**Thickness of a film with (0001) faces needed for a chosen work function in WSn2 (P6_222)**

We look for the thickness of a film with (0001) faces at which WSn2 (P6_222) has a work function of 4.28 eV, within 0.01 eV. The runs use PBE in VASP. The available settings are 5, 7.5, 10 and 12.5 Å. No other settings can be run.

Starting at 5 Å yields 4.37 eV.

The first run used an end setting and gave a value that was too high. Only settings on one side remain. The next is 7.5 Å, which gives 4.28 eV.

That is close enough to 4.28 eV. The search stops after two runs.